We screened 8 crystals of space group P6/mmm that contain titanium for a density of states near the Fermi level of 1.1 states/eV per atom, within 0.1 states/eV per atom, by calculating one candidate at a time with PBEsol in VASP 6.6.1. The following table lists the candidates together with their volume per atom, taken from earlier calculations.

| candidate | volume per atom (Å³) |
|---|---|
| LaTiAl4 | 19.6 |
| ZrTi2 | 18.6 |
| TiCu2 | 12.8 |
| TiC2 | 7.7 |
| TiP2 | 14.1 |
| LuTi5 | 19.2 |
| TiB2 | 8.4 |
| HfTiB4 | 9.1 |

Among crystals of space group P6/mmm that contain titanium, a larger volume per atom had mostly gone with a higher density of states near the Fermi level in earlier results, and this was used to select the next candidate. First, 0.1 states/eV per atom was obtained for HfTiB4. Since the value fell short of the target, the next candidate was chosen with a larger volume per atom. The calculation for ZrTi2 (18.6 Å³) yielded 1.1 states/eV per atom. This value fell within the tolerance, so the crystal was accepted and the search was concluded.